# GeBiSbS4 (single layer): steering its band gap with the biaxial strain in its plane

Calculations with PBEsol in GPAW are used to find the biaxial strain in its plane at which the band gap of GeBiSbS4 (single layer) comes to 0.49 eV, within 0.01 eV. The available runs cover 0, +0.5, +1 and +2 % and nothing in between.

The first run, at +0.5 %, gives 0.63 eV.

That is too high, and a single run does not show which way to go, so a second run follows at 0 %. It gives 0.68 eV.

A linear estimate from the last two results points to about +1.90 %. We run the nearest available setting, +2 %, and get 0.49 eV.

This result falls inside the tolerance, and the search stops here.